## Finding the biaxial strain in the (110) plane that gives AlRu (CsCl type) a desired Fermi velocity

To find out which biaxial strain in the (110) plane gives AlRu (CsCl type) a Fermi velocity of 6.00 ×10⁵ m/s, within 0.01 ×10⁵ m/s, we carry out a series of r2SCAN calculations in VASP. Calculations are available only at the following settings: -1.6, -0.8, 0, +0.8 and +1.6 %.

The first run, at 0 %, gives 5.88 ×10⁵ m/s. Since the result is too low and one point says nothing about the trend, we add a run at +1.6 %. It gives 5.71 ×10⁵ m/s.

A straight line through the last two runs reaches the target at about -1.13 %. The nearest available setting is -0.8 %, which gives 5.93 ×10⁵ m/s. Drawing a straight line through the two most recent results, the target lies at roughly -1.56 %. At the nearest setting, -1.6 %, the result is 6.00 ×10⁵ m/s. Since this agrees with 6.00 ×10⁵ m/s within the tolerance, the search is complete after four runs.